To find which of 9 crystals that contain aluminium reaches a volume per atom of 11.874 Å³ to within 0.700 Å³, candidates were calculated in turn using LDA as implemented in SIESTA 5.4.2. Each candidate's mean atomic mass, which is known in advance, appears in the following table.

```
candidate,mean atomic mass (u)
AlGaSbAs (I2_12_12_1),73.3
MgAl2O4 (R3m),20.3
AlInSbAs (Pmm2),84.6
Al4CoCu (C2/m),38.4
Al2Ga2InP5 (Cm),46.3
AlIn3SbAsP2 (Ima2),78.8
TiAl3Pt (P3m1),64.8
Sc3Al2N5 (Immm),25.9
Al2GaBSb2As2 (Cm),66.0
```

For crystals that contain aluminium, earlier calculations indicate that the volume per atom is mostly larger where the mean atomic mass is higher. The search made use of this.

The initial candidate, AlGaSbAs, has a calculated volume per atom of 25.356 Å³. The value being too high, the search turns to Al4CoCu, which has a lower mean atomic mass (38.4 u). Its calculated value is 12.960 Å³. The result lies above the target, and the search moves to a lower mean atomic mass. For Sc3Al2N5 (25.9 u) the calculation yields 9.840 Å³. The search ended without a match. Taken together, the results and the rule that guided the search place the sought crystal at a mean atomic mass between 25.9 u and 38.4 u, yet none of the remaining candidates falls within that interval. The closest value obtained was that of Al4CoCu, at 12.960 Å³.